A chosen effective hole mass sought among crystals that contain phosphorus

A crystal with an effective hole mass of 1.3 mₑ, within 0.1 mₑ, was sought among 8 crystals that contain phosphorus. The effective hole mass was calculated for one candidate after another with PBEsol in CP2K. The crystal structures had been relaxed with r2SCAN before these calculations were made. For each candidate the minimum direct gap was known beforehand from earlier calculations, as shown in the following table.

| candidate | structure | minimum direct gap (eV) |
|---|---|---|
| Ba3AlPO7 | P6_3mc | 3.33 |
| Ga5AsP3N | Imm2 | 0.40 |
| Al5B2P7 | R3m | 1.22 |
| Al3AsP2 | P-4m2 | 1.41 |
| Ba3BPO7 | P6_3mc | 3.41 |
| Al3In2P5 | R3m | 1.46 |
| Al2In3P5 | R3m | 1.09 |
| Ba3GaPO7 | P6_3mc | 3.25 |

In the search, use was made of earlier results for crystals that contain phosphorus, which show that a larger effective hole mass is mostly found together with a larger minimum direct gap.

First, Ga5AsP3N was calculated, with a result of 0.1 mₑ.

Too low a result was obtained, and the next candidate, Ba3AlPO7, was picked for its larger minimum direct gap of 3.33 eV. Its result is 1.3 mₑ.

This agrees with the target of 1.3 mₑ within the tolerance, and the search was concluded with this crystal. In total, two runs were made.